# Steering the electron affinity of InTe (single layer) with the biaxial strain in its plane

Which biaxial strain in its plane puts the electron affinity of InTe (single layer) at 3.905 eV, allowing 0.020 eV either way? Runs with PBE in Quantum ESPRESSO provide the answer. Runs were possible at a fixed set of values, namely -1, 0, +1 and +2 %.

The first run, at 0 %, gives 4.051 eV.

That is too high. A single run does not show which way to go, so a second run follows at -1 %. It gives 3.913 eV.

That is within the tolerance, so the search ends here.